**Target minimum direct gap among crystals that contain aluminium**

This page records a search among 12 crystals that contain aluminium for a minimum direct gap of 1.131 eV, with a tolerance of 0.100 eV. Each candidate is calculated in turn with PBEsol+D3 in GPAW 26.7.0. The crystal structures were relaxed beforehand with r2SCAN+D3(BJ). The following table lists the candidates together with their mean atomic mass, known beforehand.

| candidate | structure | mean atomic mass (u) |
|---|---|---|
| Al8Se5S3 | P3m1 | 44.2 |
| AlB5P3N3 | Amm2 | 18.0 |
| Al4Se3S | P3m1 | 47.1 |
| Al2B4PN5 | P3m1 | 16.5 |
| AlSnTe3 | P-31m | 105.7 |
| Al4Se3S | Cm | 47.1 |
| AlB6N7 | Fmm2 | 13.6 |
| AlSe | P-6m2 | 53.0 |
| AlBN2 | Pmm2 | 16.5 |
| AlGeTe3 | P-31m | 96.5 |
| Al2TeSe | P-6m2 | 65.1 |
| AlHO2 | Cmc2_1 | 15.0 |

In earlier work on crystals that contain aluminium, the minimum direct gap has generally been smaller where the mean atomic mass is higher, so we pick candidates with that in mind.

1. We start with AlSe, which gives 1.951 eV.
2. Too high, then, so we look for a higher mean atomic mass and pick Al2TeSe (65.1 u). The result is 1.075 eV.

That matches the target of 1.131 eV, and the search stops after two runs.